At what biaxial strain in the (100) plane would the volume per atom of CoNi7SiGe7 (Cm) reach 12.98 Å³, within 0.01 Å³? Calculations with PBEsol in VASP were used to find out. Only a fixed set of settings was available for the simulations: 0, +0.75, +1.5 and +2.25 %.

The first run, at 0 %, gave 12.90 Å³.

The value so far was too low. Since stretching a crystal usually gives it more volume, the next run used +1.5 %, which gave 13.07 Å³.

Drawing a straight line through the two latest results suggested about +0.71 %. The nearest setting, +0.75 %, gave 12.98 Å³.

The value was within the tolerance of the target, which ended the search after three runs.